Choosing the strain along [100] under uniaxial stress that gives LaYAl2O6 (I-42m) a target effective hole mass

The strain along [100] under uniaxial stress is varied until the effective hole mass of LaYAl2O6 (I-42m) lies within 0.01 mₑ of 0.98 mₑ. The effective hole mass is obtained with PBEsol in VASP. Only the settings -3.6, -2.4, -1.2 and 0 % are available for calculation.

The first run, at 0 %, gives 1.06 mₑ. A value that is too high at the end of the range leaves only one direction open. This was the case for the first run. The next run used -2.4 %. The calculation gave 0.95 mₑ. The last two runs, joined by a straight line, point to about -1.7 %. The closest available setting, -1.2 %, gives 0.98 mₑ. This result matches the target of 0.98 mₑ within the tolerance. The search ends here, after three runs.